**Searching among films with (101) faces for a prescribed electron affinity**

The question here is which of 9 films with (101) faces has an electron affinity of 1.477 eV, within 0.090 eV. The electron affinity is calculated with PBEsol in VASP 6.6.1, for one candidate at a time. Previous calculations have already established the band gap of the candidates, and these values are listed here.

```
candidate         crystal structure                    film  band gap (eV)
HfGeO4(101)                  I4_1/a                   4.4 Å            3.5
InTe(101)                    I4/mcm                   8.1 Å            0.2
Ba3Lu2O6(101)                I4/mmm                   4.2 Å            2.6
PtS(101)                   P4_2/mmc                  15.1 Å            0.4
SnF2(101)                  P4_12_12                   8.6 Å            3.4
TlS(101)                     I4/mcm                   7.7 Å            1.0
Cs2RbIn3Te6(101)                  –  8 Å, Cs at the surface            1.3
RbIn3Au2Te6(101)                  –  8 Å, Au at the surface            1.2
Na4SeS(101)                  P4/mmm                   3.8 Å            2.2
```

Earlier results for films with (101) faces show that those with a larger band gap mostly have a smaller electron affinity. This guides the choice among the candidates. The first candidate is InTe(101), whose electron affinity comes out as 4.076 eV. To bring the result down, a crystal with a larger band gap is chosen, namely Ba3Lu2O6(101) at 2.6 eV, and it yields 1.512 eV. This is the crystal that was sought, and the search ends here.